The mean nearest-neighbour distance of MgCdSe2 (R3m) is to be brought to 2.586 Å, with a tolerance of 0.001 Å, by varying the biaxial strain in the (10-10) plane. All values are obtained from PBEsol calculations in SIESTA 5.4.2. Calculations can be carried out at the following settings only: -1, -0.5, 0, +0.5 and +1 %.

First, the calculation is carried out at 0 %. The result is 2.591 Å.

The next setting is fixed by the observation that stretching a crystal usually moves its atoms apart. As the present value is too high, the run is made at −1 %. It gives 2.582 Å.

A straight line through the last two runs reaches the target at about −0.56 %. The nearest available setting is −0.5 %, which gives 2.586 Å.

Since this lies within the tolerance, no further run is needed.

The table below lists the runs described above, in the order in which they were performed.

| strain (%) | mean nearest-neighbour distance (Å) |
|---|---|
| 0 | 2.591 |
| −1 | 2.582 |
| −0.5 | 2.586 |